For GaN (wurtzite), the share of Ga replaced by Al is varied until the density is within 0.1 g/cm³ of 3.3 g/cm³. The runs use r2SCAN in GPAW. Results can be obtained for 0, 16.7, 50, 83.3 and 100 %, and for no setting in between or beyond.

The first run, at 0 %, gives 5.9 g/cm³. The first run used the setting at one end of the range. Its value was too high. Only settings on one side are left, so 50 % is next. It gives 4.7 g/cm³. The previous step did not go far enough, so 83.3 % is tried next, with the result 3.7 g/cm³. A linear estimate based on the last two runs gives roughly 97 %. The next run uses 100 %, nearest to that, and yields 3.3 g/cm³. The value falls inside the tolerance, which ends the search.

For reference, all runs are tabulated below in the order of execution.

| share replaced (%) | density (g/cm³) |
|---|---|
| 0 | 5.9 |
| 50 | 4.7 |
| 83.3 | 3.7 |
| 100 | 3.3 |